**Choosing among films that contain gallium to match a set ionisation energy**

The aim is to find a crystal among 12 films that contain gallium whose ionisation energy is 5.5 eV, accurate to 0.1 eV. Candidates are run one at a time with PBEsol in VASP. Earlier calculations provide the mean nearest-neighbour distance for every candidate, shown here.

```
candidate	crystal structure	film	mean nearest-neighbour distance (Å)
GaBN2(11-20)	P3m1	8.6 Å	1.604
AlGaInN3(11-20)	P3m1	6.5 Å	1.894
Ga2In3AsP4(010)	Imm2	8.1 Å	2.437
GaAgO2(11-20)	R-3m	9.0 Å	1.957
Ga2AsN(11-20)	R3m	5.4 Å	2.041
Ga2InAsP2(010)	Cm	8.0 Å	2.385
GaAlN2(010)	Cm	6.3 Å	1.842
Al3Ga2As4P(100)	I-4m2	8.0 Å	2.410
AlGa2AsP2(11-20)	P3m1	9.8 Å	2.355
GaIn2Sb3(010)	Imm2	13.5 Å	2.716
Ga5As3P2(010)	Cm	7.9 Å	2.374
GaIn2As2P(010)	Imm2	8.3 Å	2.503
```

Among films that contain gallium, a larger mean nearest-neighbour distance has mostly gone with a lower ionisation energy in earlier results. We use this to choose the next candidate.

A first calculation, for GaIn2Sb3(010), yields an ionisation energy of 4.5 eV.

Too low, then, so we look for a smaller mean nearest-neighbour distance and pick AlGaInN3(11-20) (1.894 Å). The result is 5.5 eV.

That matches the target of 5.5 eV, and the search stops after two runs.